# Hunting for a particular phonon-limited resistivity at 300 K among crystals of two elements

We look for a crystal with a phonon-limited resistivity at 300 K of 9 μΩ cm, within 1 μΩ cm, among 9 crystals of two elements, calculating one candidate after another with r2SCAN in the unnamed plane-wave code. For each candidate, the Fermi velocity has already been calculated. Those values are as follows.

```
candidate,mean Fermi velocity (×10⁵ m/s)
NiRu (P4/nmm),3.605
CuRu3 (P4/mmm),4.075
TaCu2 (P6/mmm),5.471
AgPt3 (I4/mmm),2.882
TiMo3 (Fm-3m),5.700
LiZn (Fd-3m),10.663
KAu2 (P6/mmm),10.625
HfH2 (I4/mmm),5.142
NbH2 (fluorite),5.664
```

Among crystals of two elements, a higher Fermi velocity has usually gone together with a lower phonon-limited resistivity at 300 K. That pattern steers the search. First up is NiRu: its phonon-limited resistivity at 300 K comes out at 11 μΩ cm. To bring the value down, the next choice has a higher Fermi velocity: HfH2, at 5.142 ×10⁵ m/s, giving 13 μΩ cm. Contrary to the rule of thumb, HfH2 takes us further from the target, a reminder that the Fermi velocity is not the whole story. We carry on. To bring the value down, the next choice has a higher Fermi velocity: TiMo3, at 5.700 ×10⁵ m/s, giving 9 μΩ cm. This is the crystal being sought, so the search ends here.